Screening crystals of space group I-4m2 that contain germanium for a chosen bulk modulus

The question was which of 16 crystals of space group I-4m2 that contain germanium came to a bulk modulus of 183.22 GPa, within 6.00 GPa. Candidates were calculated one after the other with PBEsol in the unnamed plane-wave code.

The table below records the volume per atom of the candidates, taken from earlier calculations.

```
candidate   volume per atom (Å³)
SiGeSn2O8                 11.094
LaCuAuGe2                 18.999
ZrTi2WGe4                 17.388
SrZnCuGe2                 18.680
CaCoNiGe2                 15.866
LaTaSiGeO8                12.136
Hf2SiGeO8                 11.191
Ti2SiGeO8                 10.060
Si2GeSnC2                 15.304
TiTa2NbGe4                17.380
SiGe9                     22.502
Th2SiGeO8                 13.806
PdPtGe                    16.249
SrCuAuGe2                 19.506
LaTaGe2O8                 12.611
SrCuPdGe2                 18.762
```

The next candidate was chosen using earlier results for crystals of space group I-4m2 that contain germanium, in which a larger volume per atom mostly came with a lower bulk modulus.

A first calculation on TiTa2NbGe4 gave a bulk modulus of 152.09 GPa.

Result too low. Moved to a smaller volume per atom with Si2GeSnC2 (15.304 Å³): 126.35 GPa.

For Si2GeSnC2, the result moved away from the target, against the expected trend. The volume per atom alone did not settle it. The search was continued. To bring the value up toward the target, a smaller volume per atom was tried: Hf2SiGeO8, at 11.191 Å³, which gave 220.20 GPa.

The last two results, joined by a straight line, placed the target near a volume per atom of 12.812 Å³. The nearest candidate left, LaTaGe2O8 at 12.611 Å³, was run next and gave 180.72 GPa.

Its result lay within the tolerance, so this was the crystal looked for. The search ended after four runs.